The task is to find the biaxial strain in the (001) plane at which MoSi2 (I4/mmm) has a volume per atom of 13.70 Å³, to within 0.04 Å³. Calculations with PBEsol, performed in VASP 6.6.1, provide the answer. Calculations can be carried out only at the following settings: -2, -1, 0, +1 and +2 %.

A first calculation is made at 0 %. The result is 13.28 Å³. The value obtained so far is too low. Since stretching a crystal usually gives it more volume, the next run uses +1 %, which gives 13.50 Å³. According to a straight line through the last two points, the target lies at roughly +1.9 %. At +2 %, the nearest available setting, the value is 13.73 Å³. This agrees with the target of 13.70 Å³ within the tolerance, which concludes the search after three runs.